**Screening crystals that contain magnesium by electronic permittivity**

Among 8 crystals that contain magnesium, you look for an electronic permittivity of 6.26, with a tolerance of 0.10. The calculations run one by one in VASP with PBEsol. The following table shows, for each candidate, the band gap that earlier calculations report.

| candidate | structure | band gap (eV) |
|---|---|---|
| CaMgO4 | P2_1/c | 3.4 |
| SrMg2As2 | P-3m1 | 1.2 |
| MgAgBO3 | P6_3/mmc | 0.6 |
| MgZnW2O8 | P2 | 3.1 |
| MgTe | P4_2/mnm | 2.3 |
| MgSc2O4 | R3m | 2.9 |
| Mg4GeSnO8 | P2/m | 3.1 |
| MgWO4 | I4_1/amd | 4.4 |

For crystals that contain magnesium, previous calculations show that band gap and electronic permittivity mostly move in opposite directions. A larger band gap thus points to a lower electronic permittivity, and we choose accordingly.

For MgWO4, the first candidate, you obtain 3.44.

That is too low, so the next candidate has a smaller band gap: MgSc2O4, with 2.9 eV. It gives 4.14.

The value is too low. Next is SrMg2As2, whose band gap of 1.2 eV is smaller, and the result is 8.93.

A straight line through the last two results puts the target at a band gap of about 2.1 eV. Of the candidates left, MgTe comes nearest with 2.3 eV, and it gives 5.32.

After four runs, the search stops. The results and the search rule put the band gap of the wanted crystal between 1.2 eV and 2.3 eV. No untried candidate falls in this window, so the search returns no crystal. Of all results, MgTe comes closest, with 5.32.